## Pressure as a handle on the change in volume per atom of BiSbTe2O2 (Cmmm)

What we want is the pressure at which BiSbTe2O2 (Cmmm) has a change in volume per atom of −7.8 %, give or take 0.3 %. To find it, we run PBE calculations in the unnamed code. The runs available to us cover 1.5, 3, 4.5 and 6 GPa, and nothing in between.

The first run, at 1.5 GPa, gives −2.3 %. Look at where we started: an end of the range, and the value was already too high. Only one direction is left, so we go to 4.5 GPa, which gives −6.0 %. Drawing a straight line through these two points, the target falls at roughly 6.0 GPa. We go to 6 GPa, the closest setting we can use, and get −7.6 %. Close enough to −7.8 %, and the search ends after three runs.